### Determination of the biaxial strain in the (0001) plane that sets the minimum direct gap of Ba3SrNb2O9 (P6_3/mmc)

Question: at which biaxial strain in the (0001) plane does the minimum direct gap of Ba3SrNb2O9 (P6_3/mmc) reach 3.76 eV, within 0.02 eV? Calculations with r2SCAN in GPAW 26.7.0 are used to answer it. The settings at which a run can be performed are 0, +1, +2 and +3 %, and no intermediate values are available.

A first calculation at +3 % gives 3.73 eV. Because the starting setting lies at the edge of the range and its result is too low, the remaining settings all lie on one side. Of these, +2 % is run next and yields 3.81 eV. The search stops here without success. 3.76 eV falls between the results for +2 % and +3 %, which are adjacent settings, and neither comes within the tolerance. The nearest value, 3.73 eV, belongs to +3 %. Interpolating linearly gives about +2.6 % for the target.